This study searches among 8 films that contain bismuth for one with an ionisation energy of 5.559 eV, to within 0.080 eV, calculating candidates one by one with HSE06 in VASP. The calculations start from structures that had previously been relaxed with LDA.

The band gap of each candidate is already known from earlier calculations and is listed in the table below.

| candidate | crystal structure | film | band gap (eV) |
|---|---|---|---|
| Ga4BiSbP2(11-20) | – | 8 Å, Bi at the surface | 1.405 |
| Zn2Ge2BiAs3(110) | – | 8 Å, Bi at the surface | 0.622 |
| BiSeI(010) | Pnma | 4.2 Å | 2.625 |
| Bi3SbTe5Se(010) | Cm | 8.6 Å | 0.780 |
| Al2BiAs(11-20) | R3m | 8.4 Å | 1.208 |
| Bi2Se3(100) | Pnma | 17.5 Å | 1.456 |
| BiSb(11-20) | R3m | 8.8 Å | 0.321 |
| BaBiClO2(100) | Cmcm | 5.8 Å | 3.722 |

Among films that contain bismuth, a larger band gap has mostly gone together with a higher ionisation energy in earlier results, and the search uses this as a guide. We begin with Ga4BiSbP2(11-20), for which the calculation gives 4.912 eV. The result lies below the target, so the next choice is BiSeI(010), with a larger band gap of 2.625 eV. This gives 6.579 eV. The value is above the target. The next candidate therefore has a smaller band gap: Bi2Se3(100), at 1.456 eV, gives 5.596 eV. This crystal is therefore the one that was looked for, and the search ends here.